**Selecting from crystals of three elements by formation energy**

We look for a crystal among 11 crystals of three elements with a formation energy of −2.17 eV/atom, to within 0.09 eV/atom. Each candidate is calculated separately, using PBE+U in VASP.

Each candidate's mean atomic mass is known in advance. The values are:

| candidate | structure | mean atomic mass (u) |
|---|---|---|
| Co2SiO4 | P2_1/c | 30.0 |
| EuTb2Ni2 | C2/m | 117.4 |
| LaGdCo10 | Pmmm | 73.8 |
| Sr4GdGa9 | R-3m | 81.1 |
| Gd2Ga8Rh | P4/mmm | 88.7 |
| FeNiF5 | C2/c | 29.9 |
| LiMnF3 | P6_322 | 23.8 |
| EuPd4Si4 | I4/m | 76.7 |
| Gd3Ho2Sn3 | P6_3/mcm | 144.7 |
| KV8O13 | P1 | 29.8 |
| NiS2O5 | C2/c | 25.4 |

Among crystals of three elements, a higher mean atomic mass has mostly gone with a higher formation energy in earlier results, and the search uses this to choose the next candidate. The search begins with EuTb2Ni2, whose formation energy is −0.26 eV/atom. The result is above the target. We move to a crystal with a lower mean atomic mass, Co2SiO4 at 30.0 u, and obtain −2.15 eV/atom. That settles it after two runs: this crystal is the one we were looking for.